Tuning the density of states near the Fermi level of RuSi (CsCl type) by thickness of a film with (110) faces

For RuSi (CsCl type), the thickness of a film with (110) faces that gives a density of states near the Fermi level of 0.552 states/eV per atom, within 0.010 states/eV per atom, is sought with PBE calculations in GPAW 26.7.0. Only the settings 6.2, 8.3, 10.4 and 12.5 Å are available for runs.

At 8.3 Å, the result is 0.445 states/eV per atom.

One run cannot tell which way raises the value. A run at 6.2 Å gives 0.553 states/eV per atom.

That is close enough to 0.552 states/eV per atom, within tolerance, so no further run is made.